### Which of the crystals that contain gallium has the wanted formation energy

Among 11 crystals that contain gallium, which one reaches a formation energy of -0.341 eV/atom, to within 0.030 eV/atom? Candidates are calculated one by one with PBE in VASP. The following table shows the mean nearest-neighbour distance of the candidates, as obtained in earlier calculations.

```
candidate,mean nearest-neighbour distance (Å)
Ga3PN2 (Cmc2_1),2.053
ScAlGaInN4 (P1),1.977
Ga2SeO2 (I4/mmm),2.234
Ba2TaGaO6 (P4/mmm),2.159
GaIn3Br3 (Pm-3m),3.017
Ga4TeSeS2 (Pm),2.410
GaAlN2 (R3m),1.918
Al2Ga2Fe7 (P-6m2),2.404
GaCuSe2 (P3m1),2.420
GaIn10Ge (C2),3.254
Ga5SbAsP3 (P1),2.425
```

The choice is guided by earlier results for crystals that contain gallium. In these, crystals with a larger mean nearest-neighbour distance mostly also have a higher formation energy.

Starting with Ga4TeSeS2, the formation energy is -0.460 eV/atom. Below target. The next choice is Ga5SbAsP3, with a larger mean nearest-neighbour distance of 2.425 Å, giving -0.329 eV/atom. This is the crystal that was looked for, so the search ends here.